We looked for a crystal among 14 crystals of two elements whose phonon-limited resistivity at 300 K is 2.83 μΩ cm, with a tolerance of 0.60 μΩ cm. Each candidate was calculated in turn with r2SCAN in the unnamed code. Here are the Drude plasma energies of all the candidates, as found in earlier calculations.

```
candidate,structure,Drude plasma energy (eV)
Au3Pt,Cu3Au type,7.097
TaAu,P4/mmm,6.858
NbPd2,Immm,5.996
TaPt,P4/mmm,6.574
AgAu,Pmma,8.144
TiN,NiAs type,4.628
InCu5,P-62m,8.112
W3Mo,Fm-3m,7.274
PdPt,R-3m,7.657
InAg5,P-62m,7.657
TaPd2,Immm,5.485
TaPt,P4/nmm,5.222
CuPd,R-3m,6.717
PdSn2,fluorite,6.676
```

To pick candidates, we used a trend from earlier results for crystals of two elements. There, a higher Drude plasma energy mostly comes with a lower phonon-limited resistivity at 300 K.

The first candidate is NbPd2, and its phonon-limited resistivity at 300 K comes out as 12.43 μΩ cm. This is higher than we want, so we went to InCu5, whose Drude plasma energy of 8.112 eV is higher. We get 4.51 μΩ cm. The value is above the target, so we picked AgAu, which has a higher Drude plasma energy (8.144 eV). Its result is 3.06 μΩ cm. Since this is within the tolerance of the target, we can stop here.